# AlPS4 (I222): adjusting biaxial strain in the (001) plane to reach a wanted maximum zone-centre phonon frequency without LO shift

We want to find the biaxial strain in the (001) plane at which AlPS4 (I222) has a maximum zone-centre phonon frequency without LO shift of 584 cm⁻¹, within 1 cm⁻¹. The runs are done with r2SCAN+D3(BJ), using VASP. The calculations are limited to a fixed set of settings, namely 0, +0.8, +1.6 and +2.4 %, and no values in between are available.

At 0 %, the starting point, the result is 592 cm⁻¹. With the first run at one end of the range and its value too high, there is only one direction left to search. +1.6 % comes next and yields 584 cm⁻¹. This result is within the tolerance, so the search is finished.